Using PBE+U in VASP, candidates from 11 crystals that contain germanium are calculated one after another until one has a formation energy of -2.256 eV/atom, within 0.070 eV/atom.

The candidates and their known mean atomic masses:

| candidate | structure | mean atomic mass (u) |
|---|---|---|
| EuGa2Ge4 | Cmcm | 83.13 |
| Gd2Ga2Ge5 | C2/m | 90.79 |
| Ni4GeO7 | P6_3 | 34.95 |
| KVGeO4 | Pna2_1 | 32.38 |
| CaCr2Ge2O8 | P-3c1 | 32.10 |
| Rb6NiGe2O8 | P-1 | 49.69 |
| Rb4CoGe2O7 | P-1 | 47.00 |
| Eu3SiGe | Cmmm | 111.32 |
| Ni5Ag2Ge4O14 | P-1 | 40.95 |
| CaEuGe | Pnma | 88.22 |
| LaMnGe2O7 | Cmme | 41.01 |

Earlier results show a pattern for crystals that contain germanium. Those with a higher mean atomic mass mostly also have a higher formation energy, which guides the next pick.

For Rb4CoGe2O7, the first candidate, the result is -1.941 eV/atom.

The result exceeds the target, so the search moves to a lower mean atomic mass: Ni4GeO7 (34.95 u) yields -1.333 eV/atom.

For Ni4GeO7, the result moved away from the target. Mean atomic mass does not tell the whole story, so the search continues. Since we are above the target, we move to a lower mean atomic mass and try CaCr2Ge2O8, with a mean atomic mass of 32.10 u. This gives -2.243 eV/atom.

This is the crystal the search was for, and no further candidate is checked.